Among crystals of space group P2/m, a crystal with the wanted minimum direct gap

Which of these 10 crystals of space group P2/m has a minimum direct gap of 0.968 eV, to within 0.020 eV? We work through them one at a time with r2SCAN+rVV10 in VASP 6.6.1. The following table collects the formation energy of the candidates from earlier calculations.

\begin{tabular}{lr}
\hline
candidate & formation energy (eV/atom) \\
\hline
ScAgI4 & -1.28 \\
PtSnSe4 & -0.46 \\
TlCu7O4 & -0.51 \\
Cu7AgO4 & -0.48 \\
HfPdS4 & -1.03 \\
HfPtS4 & -1.11 \\
ScAgBr4 & -1.62 \\
TiPtS4 & -0.97 \\
HfPt2SnSe8 & -0.68 \\
ZrSnS4 & -1.16 \\
\hline
\end{tabular}

A useful guide for crystals of space group P2/m: in earlier results, a higher formation energy mostly came with a smaller minimum direct gap. We choose candidates with this in mind.

The first candidate is HfPdS4. Its minimum direct gap comes out as 0.740 eV.

The result is below the target. We move to a lower formation energy and pick ScAgI4 (-1.28 eV/atom), which gives 1.124 eV.

A linear estimate from the last two results points to a formation energy of about -1.18 eV/atom. The closest remaining candidate is ZrSnS4, at -1.16 eV/atom. It gives 0.976 eV.

That meets the target of 0.968 eV within the tolerance, and the search stops here.